This entry determines the pressure at which CSO (R3m) attains a minimum optical phonon frequency of 121.2 cm⁻¹, within a tolerance of 4.0 cm⁻¹. The calculations use HSE06+D3 and were run in VASP. Only the settings 0, 1.5, 3 and 4.5 GPa are accessible to calculation.

The initial run is made at 3 GPa. It gives 141.4 cm⁻¹. Being too high, this value calls for a second run, since the direction of change cannot be inferred from one result. At 4.5 GPa the value is 159.2 cm⁻¹. A straight line through the last two runs reaches the target at about 1.3 GPa. The nearest available setting is 1.5 GPa, which gives 119.9 cm⁻¹. The result is thus close enough to the target, and the search is complete after three runs.